Exercise: matching a formation energy within a set of crystals that contain aluminium

We are given 14 crystals that contain aluminium and need one with a formation energy of -0.50 eV/atom, to within 0.05 eV/atom. Candidates are calculated one by one using PBEsol in VASP 6.6.1.

From earlier calculations we already have the volume per atom for every candidate:

```json
[
  {"candidate": "Al2NiCu (Imm2)", "volume per atom (Å³)": 12.694},
  {"candidate": "Al3Ga3SbN5 (Cm)", "volume per atom (Å³)": 13.290},
  {"candidate": "NaAlSi (P4/nmm)", "volume per atom (Å³)": 20.535},
  {"candidate": "Al3GaSb2As2 (P-4m2)", "volume per atom (Å³)": 25.815},
  {"candidate": "AlPbP (P3m1)", "volume per atom (Å³)": 25.324},
  {"candidate": "Al3BN4 (P-43m)", "volume per atom (Å³)": 9.233},
  {"candidate": "AlAg3 (Fm-3m)", "volume per atom (Å³)": 16.257},
  {"candidate": "Sc5Al2InN8 (I-4m2)", "volume per atom (Å³)": 13.367},
  {"candidate": "Al4CuMo (I4/mmm)", "volume per atom (Å³)": 17.377},
  {"candidate": "Al3FePt4 (P3m1)", "volume per atom (Å³)": 14.347},
  {"candidate": "V6AlSiC4 (P-6m2)", "volume per atom (Å³)": 10.492},
  {"candidate": "AlSi2Se6 (C222)", "volume per atom (Å³)": 32.349},
  {"candidate": "Al2In3N5 (Cm)", "volume per atom (Å³)": 13.265},
  {"candidate": "Al5InN6 (Cm)", "volume per atom (Å³)": 11.214}
]
```

Since earlier results for crystals that contain aluminium show that a larger volume per atom mostly comes with a higher formation energy, the volume per atom serves as a guide.

We begin with AlPbP and obtain -0.16 eV/atom. To bring the value down, NaAlSi is calculated (volume per atom 20.535 Å³, smaller): -0.09 eV/atom. The value for NaAlSi went the wrong way, which shows that volume per atom alone does not decide the outcome. We go on. To bring the result down, the search picks a crystal with a smaller volume per atom: Al3FePt4 (14.347 Å³). It gives -0.53 eV/atom. This is the crystal we were looking for, so the search ends.